SrTl (CsCl type): setting the density by biaxial strain in the (001) plane

The aim is to find the biaxial strain in the (001) plane at which the density of SrTl (CsCl type) reaches 7.31 g/cm³, to within 0.01 g/cm³. Calculations with r2SCAN in GPAW are used for this. No settings other than -1.2, 0, +1.2 and +2.4 % are available for calculation.

A first run at 0 % yields 7.21 g/cm³.

With the result too low and given that stretching a crystal usually lowers its density, the search moves to -1.2 %: 7.31 g/cm³.

That is close enough to 7.31 g/cm³, and the search finishes here.